Among 14 palladium-doped crystals, the task is to find one with a change in volume per atom of 0.473 %, within 0.100 %. Candidates were run with PET-OMat-S in UPET 0.3.1, one by one. Earlier calculations give the following values of distance to the site's neighbours for the candidates.

```
candidate,crystal structure,defect,mean distance to neighbours (Å)
Cu2O,Pn-3m,"Pd-doped, cell of 24 atoms",2.044
CuAgHgSnTe4,I-4,"Pd-doped, cell of 40 atoms",2.633
Au,fcc,"Pd-doped, cell of 27 atoms",2.916
Ba2CaIrO6,Fm-3m,"Pd-doped, cell of 40 atoms",2.008
TiNiSi4,R-3m,"Pd-doped, cell of 24 atoms",2.469
BaPtSi3,I4mm,"Pd-doped, cell of 25 atoms",2.524
PbSe,rock salt,"Pd-doped, cell of 32 atoms",2.794
Ni3Si,Cu3Au type,"Pd-doped, cell of 32 atoms",2.539
SrCu2Sb2,Cmme,"Pd-doped, cell of 30 atoms",2.716
HfSiO4,I4_1/amd,"Pd-doped, cell of 48 atoms",1.891
Co3W,P6_3/mmc,"Pd-doped, cell of 24 atoms",2.593
TaCo2,cubic Laves,"Pd-doped, cell of 24 atoms",2.463
Al3CuPt,P3m1,"Pd-doped, +2% biaxial strain in the (0001) plane, cell of 45 atoms",2.687
AlCu,R-3m,"Pd-doped, cell of 32 atoms",2.716
```

Among palladium-doped crystals, a larger distance to the site's neighbours has mostly gone with a smaller change in volume per atom in earlier results, and the search uses this.

The search begins with Pd-doped TaCo2, which gives 1.891 %.

Too high, so we looked for a larger distance to the site's neighbours. The choice is Pd-doped PbSe, whose distance to the site's neighbours is 2.794 Å, and the result is −2.827 %.

A straight-line estimate through the last two results lands at a distance to the site's neighbours of about 2.562 Å. Since Pd-doped Ni3Si, at 2.539 Å, is closest among the rest, it was run next and gave 1.479 %.

The last two results, joined by a straight line, suggest a distance to the site's neighbours of about 2.599 Å. The nearest candidate still available is Pd-doped Co3W at 2.593 Å. It gives 1.980 %.

Contrary to the rule of thumb, Pd-doped Co3W took the value further from the target. The distance to the site's neighbours is evidently not the only factor, so the search carries on. Since the value is too high, the next candidate should have a larger distance to the site's neighbours. That is Pd-doped SrCu2Sb2, at 2.716 Å, and it yields 0.417 %.

That matches the target of 0.473 %, and the search ends with this crystal.